Here the question is which crystal among 15 crystals that contain carbon reaches an elastic constant C44 of 145.3 GPa, within 5.0 GPa. We calculate the elastic constant C44 candidate by candidate with SevenNet-l3i5 in SevenNet 0.13.0. Earlier calculations already give the formation energy for each candidate, as listed in the following table.

```
candidate	formation energy (eV/atom)
NbVSi3C5 (P3m1)	-0.05
SiSnC2 (R3m)	0.41
Si7GeC8 (P3m1)	-0.18
Ta2Mo3C5 (P-6m2)	-0.15
La6ZnSiC2 (P4/mmm)	-0.26
TiSiC2 (R3m)	-0.11
Ta4AlGeC2 (P-6m2)	-0.55
Ca3TiP2C (P-6m2)	-0.48
Si3Sn4C (P3m1)	0.46
Nb2AlCN2 (I4mm)	-0.79
GeSnPbC (P3m1)	0.71
TaNbPC (P-6m2)	-0.18
Zr3C2 (R-3c)	-0.72
ZrTiC2 (P4/nmm)	-0.80
Zr3Hf2CN4 (R-3m)	-1.62
```

Since earlier results for crystals that contain carbon show that those with a higher formation energy mostly have a lower elastic constant C44, we let the formation energy guide our choice.

The calculation for Ta4AlGeC2, our first candidate, yields 85.3 GPa.

That falls short of the target, so we move to Zr3Hf2CN4, which has a lower formation energy of -1.62 eV/atom. The calculation gives 149.0 GPa.

This crystal is therefore the one we were looking for, and the search ends here.